Adjustment of the biaxial strain in the (110) plane for a chosen volume per atom of CuPd (CsCl type)

At what biaxial strain in the (110) plane does the volume per atom of CuPd (CsCl type) come to 12.76 Å³, within 0.03 Å³? Calculations with PET-OMAD-S in UPET provide the answer. I could run the calculations only at the following settings: -1.5, 0, +1.5 and +3 %.

My first calculation was made at 0 % and gave 12.99 Å³.

The last result was too high, and because stretching a crystal usually gives it more volume, the following run used −1.5 %. It returned 12.75 Å³.

Since this value lies within the tolerance, no further runs were needed, and the search took two runs in total.

Between the runs, the value of 12.76 Å³ would be met exactly at roughly −1.44 %.